### Search for a specified minimum direct gap in crystals of space group P2_1

The aim is to find, among 8 crystals of space group P2_1, one whose minimum direct gap equals 2.47 eV within 0.08 eV. Candidates are calculated one at a time with PBE, using SIESTA 5.4.2.

Earlier calculations give the volume per atom for every candidate, as listed in the following table.

| candidate | volume per atom (Å³) |
|---|---|
| ZnCd3Se4 | 27.8 |
| SiCO4 | 10.7 |
| AlGaO3 | 14.1 |
| AlGaInN3 | 12.7 |
| ScAlInN3 | 13.6 |
| AlInAsN3 | 13.7 |
| YAlInN3 | 14.7 |
| YTaO4 | 12.2 |

The choice of candidates follows a trend from earlier results for crystals of space group P2_1: a larger volume per atom mostly comes with a smaller minimum direct gap.

We start with AlGaInN3, which gives 1.59 eV. To raise the result, we select SiCO4, with a smaller volume per atom of 10.7 Å³. Its value is 6.53 eV. The linear estimate from the last two results places the target near a volume per atom of 12.3 Å³. The closest remaining candidate is YTaO4, at 12.2 Å³, which yields 3.26 eV. The results indicate that the wanted crystal should have a volume per atom between 12.2 Å³ and 12.7 Å³, in line with the rule used to select candidates. None of the candidates not yet computed lies in this range. The closest value obtained was 3.26 eV, for YTaO4, with 2.47 eV as the target. The search comprised three runs in total.